Finding the strain along [1-100] under uniaxial stress that gives CuCl (wurtzite) a target volume per atom

The aim of this search is to find the strain along [1-100] under uniaxial stress at which the volume per atom of CuCl (wurtzite) reaches 19.378 Å³, within 0.004 Å³. Each run is a PBE+D3(BJ) calculation in SIESTA. No run can be made at settings other than -2, -1, 0, +1 and +2 %.

The search starts at +1 %, where the result is 19.424 Å³. Because stretching a crystal usually gives it more volume, and the value so far is too high, the workflow moves to 0 %. This run gives 19.403 Å³. A linear estimate from the last two results places the target near -1.2 %. The next run is therefore at -1 %, the closest setting available, and it gives 19.380 Å³. That is close enough to the target of 19.378 Å³, and the search stops after three runs.